Target: a mean nearest-neighbour distance of 2.4765 Å for ZnRu2Ge (P4/mmm), tolerance 0.0050 Å. Variable: share of Ru replaced by Fe. Calculations: PET-OMat-S in UPET. Only the settings 0, 25, 50, 75 and 100 % can be run.

Starting at 50 %, the calculation gives 2.5210 Å. Since the result exceeds the target and a single point gives no direction, a probe at 0 % follows. It returns 2.6004 Å. Drawing a straight line through the last two points puts the target near 78 %. The run at 75 %, the closest available setting, gives 2.4911 Å. The last step went in the right direction but not far enough. The next run is at 100 %, further on. It gives 2.4795 Å. The target of 2.4765 Å is met within tolerance, and the search stops here.